### Matching a target electronic permittivity among crystals of three elements

Which of 8 crystals of three elements has an electronic permittivity of 9.231, within 0.300? The electronic permittivity is calculated with PBE+D2 in Quantum ESPRESSO, one candidate at a time. The geometries come from an earlier relaxation with PBE.

For every candidate, earlier calculations provide the band gap, listed below.

| candidate | structure | band gap (eV) |
|---|---|---|
| KZnF3 | cubic perovskite | 3.7 |
| NaNbO3 | R3m | 2.4 |
| ScGaN2 | R-3m | 1.5 |
| ScInN2 | R-3m | 1.9 |
| LiIO3 | P6_3 | 3.7 |
| KNbO3 | Amm2 | 2.2 |
| KNbO3 | R3m | 2.5 |
| RbZnF3 | cubic perovskite | 3.7 |

Earlier results for crystals of three elements show that those with a larger band gap mostly have a lower electronic permittivity, which helps guide the choice.

First up is RbZnF3, which gives 2.485.

Below target. Next is ScGaN2, chosen for its smaller band gap (1.5 eV), and it gives 9.043.

This crystal meets the target, so the search is done.